We search 11 films that contain silicon for one whose electron affinity equals 4.31 eV within 0.07 eV. Each candidate in turn gets a calculation with TPSS in VASP. The crystal structures come from an earlier relaxation with PBE. Earlier calculations give the band gap of each candidate, as the following table lists.

| candidate | crystal structure | film | band gap (eV) |
|---|---|---|---|
| MgSiN2(110) | I-42d | 4.9 Å | 2.09 |
| TaSi2BiO8(100) | I-4m2 | 10.3 Å | 2.44 |
| Si3Ge(010) | P2_1/m | 7.8 Å, H-capped | 1.76 |
| SiGe2(100) | Pmn2_1 | 8.0 Å, H-capped | 1.30 |
| ZnSiP2(110) | I-42d | 17.2 Å | 1.00 |
| MgSiO3(0001) | R-3 | 9.1 Å | 4.22 |
| SiC(110) | zinc blende | 13.9 Å, H-capped | 1.65 |
| SiSn(100) | Pmma | 10.5 Å, H-capped | 0.94 |
| TiSiO4(100) | Cmmm | 12.6 Å | 1.42 |
| SiS2(110) | I-42d | 7.6 Å | 2.51 |
| HfSiO4(10-10) | P6_3mc | 5.1 Å | 4.74 |

Earlier results for films that contain silicon show that those with a larger band gap mostly have a smaller electron affinity, and this guides the choice of the next candidate.

We begin with HfSiO4(10-10) and obtain 2.89 eV. The value falls short, so the search moves to a smaller band gap. SiS2(110), at 2.51 eV, returns 4.34 eV. This crystal is therefore the one the search looks for.